### Adjusting the strain along [010] under uniaxial stress to obtain a chosen band gap for Si2GeN4 (Cc)

At which strain along [010] under uniaxial stress does the band gap of Si2GeN4 (Cc) come to 3.65 eV, within 0.01 eV? This is determined here by calculations with GFN1-xTB, carried out in tblite. Runs can be performed at -2.4, -1.6, -0.8 and 0 %, and at no settings in between.

The search begins at 0 %, with a result of 3.54 eV. The opening run sat at one end of the available settings, and the value it produced was too low. The remaining candidates all lie on one side, so -0.8 % comes next. Its result is 3.60 eV. A straight line through the last two runs reaches the target at about -1.47 %. The nearest available setting is -1.6 %, which gives 3.65 eV. The value is close enough to the target, and the search ends after three runs.